The question was at which biaxial strain in the (111) plane the maximum zone-centre phonon frequency without LO shift of Cu3AsS4 (P-43m) would be 315 cm⁻¹, with a tolerance of 1 cm⁻¹. It was answered by runs with PET-MAD-S 1.6 in UPET. The available settings were limited to 0, +1, +2 and +3 %, and no runs were made at other values.

A first calculation at +2 % yielded 311 cm⁻¹. Because the value was too low and the direction of change was not yet known, +1 % was tried next, with a result of 315 cm⁻¹. The result lay within the tolerance around the target of 315 cm⁻¹, so no further run was made.